# Finding the share of Si replaced by Sn that gives Si3N4 (P6_3/m) the wanted lattice parameter a

The aim is to find the share of Si replaced by Sn at which Si3N4 (P6_3/m) reaches a lattice parameter a of 8.73 Å, to within 0.05 Å. We use r2SCAN calculations, run in the unnamed plane-wave code. The workflow supports runs at 0, 16.7, 66.7, 83.3 and 100 % and at no other settings.

We start at 66.7 %, which gives 8.51 Å. The value is too low. With a single run we cannot yet tell the direction, so the next run is at 100 %, which gives 8.85 Å. From a straight line through the two latest points, the target should lie near 88 %. At 83.3 %, the nearest available setting, we get 8.59 Å. This one does not resolve. The target, 8.73 Å, falls between the results for the neighbouring settings 83.3 % and 100 %, and both are outside the tolerance. 100 % is the closer of the two, giving 8.85 Å. A straight-line estimate places the target at about 92 %.